For WMoAs2P2 (Cm), we search for the strain along [001] under uniaxial stress that gives a mean nearest-neighbour distance of 2.370 Å, with a tolerance of 0.001 Å. The calculations use vdW-DF-cx in SIESTA. Runs can only be done at the following settings: -1, 0, +1 and +2 %.

Starting at 0 %, we obtain 2.375 Å. We know that stretching a crystal usually moves its atoms apart. With the current value too high, that points towards −1 %, and the run there gives 2.371 Å. That falls within the tolerance, so the search is finished.